Finding the pressure at which WMo3Te3Se5 (P3m1) reaches a given lattice parameter c

Which pressure gives WMo3Te3Se5 (P3m1) a lattice parameter c of 26.1383 Å, to within 0.0800 Å? Calculations with rev-vdW-DF2 in VASP 6.6.1 are used to find out. Consider only 0, 2, 4 and 8 GPa, since runs at any other setting are not possible here.

The run at 0 GPa returns 26.7994 Å. The value so far is too high. Since pressure usually shortens the lattice parameters, the next setting is 2 GPa. It gives 26.1136 Å. The result is within the tolerance of the target value, so no further run is needed. The search took two runs. The exact value 26.1383 Å corresponds, by interpolation between runs, to about 1.93 GPa.